**Strain along [001] under uniaxial stress at which W2MoSi5Ge (Cm) attains the wanted transverse strain**

For W2MoSi5Ge (Cm), the strain along [001] under uniaxial stress giving a transverse strain of −0.308 % within 0.060 % is located with PBE calculations in VASP. Runs are restricted to -3, -1.5, +1.5 and +3 %, and no other settings can be used.

A first run is made at −3 %, giving 0.637 %.

It is known that a crystal that is stretched in one direction usually shrinks across it. With the current value too high, +1.5 % was therefore chosen next, and −0.293 % was obtained.

The target of −0.308 % is thus met within the tolerance, and the search is concluded after two runs.